Question for this entry: which of the 12 crystals that contain zinc reaches a Debye temperature of 242.05 K (within 10.00 K)? Each candidate gets its own PBEsol calculation in VASP.

Here is the volume per atom of each candidate, as known from earlier work:

| candidate | structure | volume per atom (Å³) |
|---|---|---|
| ZnCdSeS | P3m1 | 23.486 |
| Mg2ZnCdTe2O2 | Pm | 19.645 |
| ZnAlSbSe | R3m | 25.959 |
| HfZnN2 | I4_1/amd | 11.122 |
| ZnHg3S4 | P-43m | 23.782 |
| MgZnSn2O6 | R3 | 11.403 |
| ZnPt3 | Cu3Au type | 14.541 |
| BaZn2P2 | I4/mmm | 20.632 |
| Ac2ZnPb | Heusler | 31.663 |
| ZnAg | WC type | 15.391 |
| MgZnGa4O8 | F-43m | 10.428 |
| MgZnS2 | R3m | 20.842 |

Previous results for crystals that contain zinc link a larger volume per atom with a lower Debye temperature in most cases, and I choose the next candidate with that in mind.

For BaZn2P2, the first candidate, the result is 306.96 K. To bring the value down I chose ZnHg3S4, whose volume per atom of 23.782 Å³ is larger. Its result is 193.10 K. The linear estimate from the last two results is a volume per atom of about 22.428 Å³. The closest remaining candidate is ZnCdSeS, at 23.486 Å³, which gives 236.98 K. Good enough: this crystal meets the target, and it took three runs.